The search covers 10 crystals of space group P4/mmm that contain boron, looking for one with a volume per atom of 9.7 Å³, within 0.3 Å³. Each candidate is calculated separately with PBE in the unnamed code. For each candidate, the table below gives its mean atomic mass, which is known beforehand.

```
candidate  mean atomic mass (u)
CaB6                       15.0
SiB5                       13.7
SiB2                       16.6
BAs3                       58.9
Ta2Si4B                    69.3
TiB2                       23.2
Si2B2C                     18.0
InFe2B                     59.3
AlRu3B2                    58.6
ZrB2                       37.6
```

A pattern from earlier results for crystals of space group P4/mmm that contain boron helps here: those whose mean atomic mass is higher mostly have a volume per atom that is larger.

We begin with TiB2. Its volume per atom comes out as 12.0 Å³.

The result is too high. Aiming lower, we pick a candidate with a lower mean atomic mass, namely SiB5 with 13.7 u, and obtain 9.7 Å³.

That matches the target of 9.7 Å³ within the tolerance, so the search ends with this crystal.